The question was at which biaxial strain in the (0001) plane the volume per atom of Zr3Mo2N5 (R-3m) comes to 10.85 Å³, within 0.01 Å³. We answered it with PBEsol calculations in VASP 6.6.1. Calculations are available only at -1.5, -1, -0.5 and 0 %.

The first run, at -1.5 %, gave 10.81 Å³.

So far the result is too low. It is known that stretching a crystal usually gives it more volume. The search therefore moves to -1 %. There the value is 10.87 Å³. The search ends without a suitable setting. The neighbouring settings -1.5 % and -1 % bracket the target of 10.85 Å³. Both results lie outside the tolerance. The nearer result is 10.87 Å³, obtained at -1 %. Linear interpolation places the target at about -1.17 %.